Using LAMMPS 22 Jul 2025 with MEAM, a series of runs for FeNi (Cm) was made to locate the biaxial strain in the (001) plane that gives a strain normal to the plane of 2.43 % to within 0.20 %. Only the settings -2, -1, +1 and +2 % were accessible in the calculations.

The search begins at +2 %, where the result is −2.05 %. It is known that a crystal that is stretched in a plane usually gets thinner across it. With the current value too low, +1 % is chosen next and yields −1.04 %. A straight line through the last two runs reaches the target at about −2.4 %. The nearest available setting is −2 %, which gives 2.34 %. Since this is within the tolerance, no further runs are needed, and the search is complete after three runs.